Searching crystals of two elements for a chosen density

Using the unnamed code with LDA, the density is calculated for one candidate at a time, to find which of 9 crystals of two elements has a value of 6.49 g/cm³, within 0.30 g/cm³. Before the search starts, the mean atomic mass of each candidate is known. The values are given below.

```
candidate,structure,mean atomic mass (u)
Pt2Si,I4/mmm,139
TiPd,Pmma,77
Mo5Ge3,I4/mcm,87
TiW,Cmmm,116
Ru3Ge,P6_3/mmc,94
VO,rock salt,33
NbN,wurtzite,53
Ru2W,P-3m1,129
Ta2O5,Pmmn,63
```

The choice of candidates was guided by a trend seen in earlier results for crystals of two elements: those with a higher mean atomic mass mostly have a higher density.

1. For the first candidate, Mo5Ge3, the calculated density is 9.98 g/cm³.
2. The result lies above the target, so NbN is tried next, as its mean atomic mass is lower (53 u). It gives 7.01 g/cm³.
3. Since the result is above the target, a crystal with a lower mean atomic mass is chosen next. This is VO, whose mean atomic mass is 33 u, and it gives 6.53 g/cm³.

Since this lies within the tolerance, this crystal is the one being searched for.